Finding a crystal with a target elastic constant C33 among crystals that contain beryllium

The question is which of 9 crystals that contain beryllium has an elastic constant C33 of 60.09 GPa, within 7.00 GPa. The elastic constant C33 is calculated for one candidate at a time with MACE-MPA-0 in MACE. For each candidate we already have the volume per atom from earlier calculations:

```
candidate	structure	volume per atom (Å³)
BeCdSn2As4	I-42m	25.732
Mn2BeSeS2	P3m1	19.925
ZnBe3O4	I-42m	8.173
BeSO4	I-4	12.374
La2BeSnO6	R-3	12.058
BeCd4Se5	I-4	26.948
BeS	wurtzite	14.680
VBeAg2Se4	I-4	23.632
Be2GeSnSb4	I-4	27.243
```

To choose the next candidate, it helps that for crystals that contain beryllium a larger volume per atom has mostly gone with a lower elastic constant C33 in earlier results.

1. I started with ZnBe3O4, whose elastic constant C33 comes out as 236.19 GPa.
2. This is too high. Going to a larger volume per atom leads to VBeAg2Se4, at 23.632 Å³, which gives 55.92 GPa.

This crystal matches the target within tolerance, which ends the search.